This section searches for the biaxial strain in the (001) plane that gives GaP (zinc blende) a minimum direct gap of 2.84 eV, with a tolerance of 0.03 eV. All runs use G0W0@PBE, as implemented in VASP. All calculations start from structures relaxed with PBEsol. The available settings are limited to -2.4, -1.2, 0, +1.2 and +2.4 %.

The search begins at +1.2 %, with a result of 2.57 eV. This is too low, and one run does not show in which direction to go, so a second run is made at 0 %. It gives 2.78 eV. This step was in the right direction but too short. Continuing to -1.2 % gives 2.85 eV. This run is within the tolerance, and the search concludes after three runs.